**Al3Ga3SbAs5 (P3m1): minimum direct gap controlled by biaxial strain in the (0001) plane**

Which biaxial strain in the (0001) plane gives Al3Ga3SbAs5 (P3m1) a minimum direct gap of 0.26 eV, to within 0.01 eV? r2SCAN runs in the unnamed code settle this. Runs are possible only at the following settings: -2, -1, 0, +1 and +2 %.

A first run at +2 % yields 0.20 eV. The value from the first run, taken at an end of the range, is too low. This leaves the settings on one side only, and 0 % comes next, giving 0.31 eV. By a straight line through the last two points, the target lies at about +0.9 %. +1 % is nearest and gives 0.26 eV. That is within the tolerance. The search stops here, after three runs.